### Choosing the strain along [110] under uniaxial stress that gives PbTe (rock salt) its target volume per atom

Which strain along [110] under uniaxial stress gives PbTe (rock salt) a volume per atom of 34.82 Å³, within 0.03 Å³? Runs with HSE06 in the unnamed code settle this. The runs are restricted to 0, +1.5, +3 and +4.5 %, and no other settings are available.

We start at 0 % and obtain 34.61 Å³. At present the value is too low. It is known that stretching a crystal usually gives it more volume, so the search moves to +3 %. This gives 35.01 Å³. A linear estimate from the last two runs puts the target near +1.6 %. We take the closest setting, +1.5 %, and obtain 34.81 Å³. That lies within the tolerance, and the search is complete after three runs.